### Data on crystals that contain caesium: selection by effective hole mass

Sought: a crystal among 10 crystals that contain caesium whose effective hole mass is 0.636 mₑ, within 0.040 mₑ. The effective hole mass is obtained with PBEsol in VASP, for one candidate at a time.

Earlier calculations provide the band gap of every candidate. The values are shown below.

| candidate | band gap (eV) |
|---|---|
| CsRbPb2Br6 (P4/mmm) | 1.4 |
| Cs4Au6S5 (P31m) | 2.2 |
| Cs2Al2Br3Cl3 (Fmm2) | 1.3 |
| Cs3KH4 (Pm-3m) | 1.3 |
| CsAgPb2Br6 (P4/mmm) | 0.8 |
| Cs2Y2Hg2Se5S (Amm2) | 1.4 |
| Cs2SnPbBr3Cl3 (Pmmm) | 0.8 |
| Cs2Rb2CuIrC4 (P3m1) | 0.8 |
| Cs3BiSbBr9 (P3m1) | 2.1 |
| Cs2SiAsP (Ima2) | 1.1 |

In the earlier results for crystals that contain caesium, the effective hole mass was mostly larger for crystals whose band gap is larger. This trend guided the order in which candidates were examined.

For the first candidate, CsAgPb2Br6, a value of 0.367 mₑ is found. The last value lies below the target. Moving to a larger band gap, Cs2SiAsP (1.1 eV) is calculated, and 0.665 mₑ is obtained. The target 0.636 mₑ is thereby met, so this crystal was taken as the one looked for.